**Tuning the uniaxial stress of FeCo (CsCl type) by strain along [111] under uniaxial stress**

Goal: find the strain along [111] under uniaxial stress that brings the uniaxial stress of FeCo (CsCl type) to -3.48 GPa, give or take 0.70 GPa. Method: PBEsol, code: GPAW. The setup allows runs at -2, -1, +1 and +2 % and at nothing in between.

Our first setting is +1 %. It gives 3.47 GPa. The value so far is too high. Since more stretching needs more tensile stress, the next setting to try is -1 %, which gives -3.81 GPa. That meets the target of -3.48 GPa within the tolerance, so no further runs are needed.